Candidates from a set of 11 crystals of four elements are calculated in turn, with MACE-MPA-0 in MACE, until one has a transverse speed of sound within 0.100 km/s of 1.506 km/s.

The mean atomic mass of each candidate is already known and is listed below.

\begin{tabular}{lrr}
\hline
candidate & structure & mean atomic mass (u) \\
\hline
TiZnCu2Te4 & Aem2 & 94 \\
Ba2Hf2S3O3 & Fmmm & 78 \\
La2AlGaO6 & C2/m & 47 \\
Ag6AsPO6 & R3 & 61 \\
ZnCuRh4O8 & F-43m & 48 \\
Nb2VCN2 & Immm & 46 \\
MgTi4CoO8 & F-43m & 29 \\
GaBiSb2Se6 & P1 & 100 \\
CrCoRuSi & F-43m & 60 \\
Li2TaAsO6 & P4/m & 37 \\
ZrTaNb4N6 & P3m1 & 61 \\
\hline
\end{tabular}

Earlier results for crystals of four elements show that those with a higher mean atomic mass mostly have a lower transverse speed of sound. This guides the choice.

The calculation for ZrTaNb4N6, the first candidate, yields 4.235 km/s. The value lies above the target. Next comes GaBiSb2Se6, which has a higher mean atomic mass, namely 100 u, and gives 1.067 km/s. A linear estimate places the target at a mean atomic mass of about 95 u. Among those not yet calculated, TiZnCu2Te4 comes closest with 94 u. It yields 1.445 km/s. The target was 1.506 km/s. This crystal meets it within the tolerance, so the search stops here.